## Which strain along [010] under uniaxial stress gives PtIrSiGe (Pmn2_1) the wanted transverse strain

I looked for the strain along [010] under uniaxial stress at which the transverse strain of PtIrSiGe (Pmn2_1) comes to 0.34 %, within 0.07 %, using PBEsol in VASP. Runs are possible only at -2, -1, +1 and +2 %.

At +2 %, the first run gives -0.66 %. The value so far is too low. Since a crystal that is stretched in one direction usually shrinks across it, the next run was -1 %, which gave 0.32 %. The result is within the tolerance. The search is finished after two runs.